This section concerns the biaxial strain in its plane needed for the mean nearest-neighbour distance of Hf2TeSeS2 (single layer) to reach 2.624 Å, within a tolerance of 0.001 Å. I ran r2SCAN calculations in VASP at successive settings. Calculations can be carried out only at the following settings: 0, +0.5, +1 and +1.5 %.

The initial calculation at 0 % resulted in 2.613 Å. Given that stretching a crystal usually moves its atoms apart, and that the value so far was too low, the appropriate next setting was +0.5 %. At this setting I found 2.616 Å.

From a linear estimate through the last two points, the target should lie at roughly +1.83 %. I chose +1.5 % as the nearest available setting, which gave 2.624 Å. The result agrees with the target within the tolerance, and the search was complete after three runs.